Which of these 12 films with (010) faces reaches an electron affinity of 3.622 eV, to within 0.100 eV? To find out, we run SCAN calculations in VASP 6.6.1, one crystal after another. Before these calculations, the crystal structures had been relaxed with PBEsol.

Each candidate's band gap is known from previous calculations and is listed below.

| candidate | crystal structure | film | band gap (eV) |
|---|---|---|---|
| GaIn4AsP4(010) | Cm | 8.2 Å | 1.47 |
| SrCaH4(010) | Pmc2_1 | 20.8 Å | 3.29 |
| Cu2GeSe3(010) | Cc | 17.6 Å | 0.16 |
| KIO3(010) | P2_1/m | 9.6 Å | 3.72 |
| HfO2(010) | P2_1/c | 5.2 Å | 2.36 |
| Sc3AlN4(010) | P2_1/m | 7.7 Å | 0.77 |
| Al4AsP3(010) | Cm | 9.8 Å | 1.21 |
| AlGa2In2As5(010) | Cm | 4.1 Å | 1.79 |
| SnS(010) | Pnma | 8.1 Å | 1.31 |
| GaInN2(010) | Cm | 5.0 Å | 0.86 |
| Ta2O5(010) | Cmmm | 19.5 Å | 1.27 |
| HfSiO4(010) | Cmmm | 13.0 Å | 1.95 |

Previous results for films with (010) faces show electron affinity mostly decreasing as band gap increases, so the candidates are chosen with that in mind.

The first candidate is HfO2(010), and its electron affinity comes out at 1.734 eV. Since we fell short, the next choice is GaInN2(010), with a smaller band gap of 0.86 eV. Its result is 4.710 eV. A straight line through the last two results puts the target at a band gap of about 1.41 eV. Of the candidates left, GaIn4AsP4(010) comes nearest with 1.47 eV, and it gives 3.929 eV. Going by a straight line through the last two points, the target should sit at a band gap of about 1.71 eV. The best match still available is AlGa2In2As5(010), with 1.79 eV. Its result is 3.659 eV. The result lies within the tolerance, which makes this crystal the answer.